At which biaxial strain in the (001) plane does the density of MgZnTe2 (P-4m2) come to 4.804 g/cm³, within 0.010 g/cm³? We answer this with PBEsol runs in VASP. The setup allows runs at -4.5, -3, -1.5 and 0 % and at no other settings.

We start at 0 % and get 4.677 g/cm³.

The current value is too low. Because stretching a crystal usually lowers its density, the search continues with -3 % and gets 4.803 g/cm³. That lies close enough to 4.804 g/cm³, and the search ends after two runs.